## Among crystals of space group Pm-3m, a crystal with the wanted volume per atom

The task is to find, among 8 crystals of space group Pm-3m, a crystal whose volume per atom lies within 0.70 Å³ of 6.23 Å³. Candidates are calculated one after the other with HSE06 in VASP 6.6.1.

The table below gives the known mean atomic mass of each candidate.

| candidate | mean atomic mass (u) |
|---|---|
| Nb | 92.91 |
| Ba | 137.33 |
| CaB6 | 14.99 |
| Sb | 121.76 |
| Al | 26.98 |
| Ga | 69.72 |
| Ge | 72.63 |
| B | 10.81 |

The search is guided by earlier results for crystals of space group Pm-3m, in which those with a higher mean atomic mass mostly also have a larger volume per atom. The search starts with Nb, which gives a volume per atom of 20.90 Å³. This is too high, so a crystal with a lower mean atomic mass is next: Ga, whose mean atomic mass is 69.72 u. It gives 19.57 Å³. With the value too high, a candidate with a lower mean atomic mass follows. Al, whose mean atomic mass is 26.98 u, gives 19.85 Å³. Against the rule of thumb, Al took the result further from the target. The mean atomic mass is therefore not all that matters, and the search proceeds. With the value too high, a candidate with a lower mean atomic mass follows. B, whose mean atomic mass is 10.81 u, gives 6.58 Å³. This crystal is the one that was looked for, and the search ends after four runs.